The question is which of 13 crystals of two elements has a shear modulus of 10.6 GPa, within 1.0 GPa. The shear modulus is calculated with SevenNet-l3i5+D3(BJ) in SevenNet, one candidate at a time. Earlier calculations give the volume per atom of each candidate, as listed in the table below.

| candidate | volume per atom (Å³) |
|---|---|
| HgS (P6_3mc) | 26.1 |
| Sb2Te3 (R-3m) | 31.4 |
| As2O3 (Fd-3m) | 16.8 |
| Sn3N4 (P6_3/m) | 17.0 |
| CdS (P6_3mc) | 25.3 |
| GaAs (zinc blende) | 22.9 |
| HgBr (I4/mmm) | 30.7 |
| Mg3Sb2 (P-3m1) | 25.5 |
| SiO2 (P3_221) | 12.6 |
| Sn3N4 (Fd-3m) | 13.4 |
| K2Se (antifluorite) | 36.6 |
| Se3Cl2 (P2_1/c) | 24.8 |
| PBr3 (P6_3) | 33.7 |

Earlier results for crystals of two elements point to a tendency for the shear modulus to be lower when the volume per atom is larger, and the search makes use of this.

The first candidate is Sn3N4 (P6_3/m), with a calculated shear modulus of 34.4 GPa. As the result is too high, the search moves to a larger volume per atom and takes Mg3Sb2 (25.5 Å³), which comes out at 14.5 GPa. By a linear estimate from the last two results, the target corresponds to a volume per atom near 27.2 Å³. The closest remaining candidate is HgS (26.1 Å³), which yields 11.2 GPa. The result lies within the allowed deviation from the target, and this crystal ends the search.